# Volume per atom of Cd2SeS (P3m1) as a function of strain along [0001] under uniaxial stress

We want the strain along [0001] under uniaxial stress that brings the volume per atom of Cd2SeS (P3m1) to 26.667 Å³. A deviation of up to 0.006 Å³ is accepted. The runs use PBEsol, in SIESTA. Runs are only possible at 0, +0.5, +1 and +1.5 %.

To begin, we take 0 %. This yields 26.627 Å³. So far the value is too low. Since stretching a crystal usually gives it more volume, the search moves to +0.5 %. The result is 26.670 Å³. The result falls within the tolerance. No further runs are needed.